### Which of the crystals that contain lithium reaches a target Fermi velocity

Among 14 crystals that contain lithium, we look for a Fermi velocity of 12.21 ×10⁵ m/s within 0.40 ×10⁵ m/s, computing each candidate with PBEsol in ABINIT.

Before the search starts, we list the mean nearest-neighbour distance of each candidate from earlier calculations.

```
candidate    structure  mean nearest-neighbour distance (Å)
LiZr         CsCl type                               2.8776
LiAl             Fd-3m                               2.7357
LiMgPdSn         F-43m                               2.7851
LiO        zinc blende                               1.8931
LiIn         CsCl type                               2.9032
LiAg2Sn        Heusler                               2.8381
LiMgPtSn         F-43m                               2.7788
LiAg         CsCl type                               2.6933
LiO          rock salt                               1.9991
LiMgRhSn         F-43m                               2.7486
LiCoTe2           R-3m                               2.6570
LiAu          I4_1/amd                               2.7465
LiAu              R-3m                               2.7075
LiAg           WC type                               2.7598
```

Earlier results indicate that, among crystals that contain lithium, the Fermi velocity is mostly higher when the mean nearest-neighbour distance is larger. We let this guide the search. We begin with LiO (rock salt) and find 2.53 ×10⁵ m/s. Since the result is too low, we go to a larger mean nearest-neighbour distance: LiAg2Sn, at 2.8381 Å, gives 12.13 ×10⁵ m/s. The result lies within the tolerance. We take this crystal as the answer and end the search.